## Mean nearest-neighbour distance of LaSO (Cmce) as a function of thickness of a film with (110) faces

For LaSO (Cmce), the thickness of a film with (110) faces is adjusted until the calculated mean nearest-neighbour distance lies within 0.0040 Å of 2.2174 Å. All runs use r2SCAN+D3(BJ) in the unnamed plane-wave code. The set of permitted settings is restricted to 5.4, 8, 10.7 and 13.4 Å.

A first calculation at 5.4 Å returns 2.1534 Å. With 8 Å, the next run gives 2.1975 Å. This setting was chosen because the first run, made at the outermost available setting, gave a value below the target, which leaves settings on one side only. Right direction, insufficient step. Next run at 10.7 Å: 2.2172 Å. The tolerance is met, and no further runs are needed. The search took three runs.

The runs are summarized in the following table, in chronological order.

```
thickness (Å)  mean nearest-neighbour distance (Å)
5.4                                         2.1534
8                                           2.1975
10.7                                        2.2172
```